The aim is to find the pressure at which the density of Ti3Cu5Mo2 (P3m1) reaches 8.314 g/cm³, within 0.030 g/cm³. This is determined with PBEsol calculations in VASP 6.6.1. Runs are available at 0, 5, 10 and 15 GPa and at no intermediate or further settings.

The first calculation is done at 0 GPa and gives 7.850 g/cm³. Because pressure raises the density, a value that is too low indicates which side to search. The next setting was 10 GPa, and the result was 8.311 g/cm³. This is within the tolerance, so the search ends after two runs.